**Searching crystals that contain nitrogen for a given band gap**

I ask which of 11 crystals that contain nitrogen has a band gap of 3.79 eV, within 0.08 eV, and calculate the band gap for one candidate at a time with PBE0@PBE in GPAW. The structures used here had been relaxed beforehand with PBEsol, not with the method of the calculations themselves.

I list the candidates with their mean atomic mass, which is known in advance.

```
candidate           mean atomic mass (u)
Li4HN (I4_1/a)                       7.1
In3BN4 (P3m1)                       51.4
CsKY2Cd2N4 (I-42m)                  63.1
Ba2NCl (R-3m)                       81.0
Hf5SiN8 (F-43m)                     73.8
Ge5SnN8 (I-4)                       42.4
AlGa2In3N6 (Cm)                     49.6
Si2GeSn3N8 (Pm)                     42.6
LiPN2 (I-42d)                       16.5
InAlN2 (R3m)                        42.5
Lu2AsN (P3m1)                      109.7
```

I choose candidates with the help of earlier results for crystals that contain nitrogen: in these, the mean atomic mass and the band gap mostly move in opposite directions, so a higher mean atomic mass points to a smaller band gap. Hf5SiN8 comes first and gives 2.86 eV. Since the result lies below the target, I choose a candidate with a lower mean atomic mass. It is In3BN4 (51.4 u), and the result is 1.67 eV. The result for In3BN4 moved away from the target, against the rule of thumb, so mean atomic mass is not all that counts. I continue the search. Since the result lies below the target, I choose a candidate with a lower mean atomic mass. It is Li4HN (7.1 u), and the result is 3.75 eV. This crystal fits 3.79 eV, and it ends the search after three runs.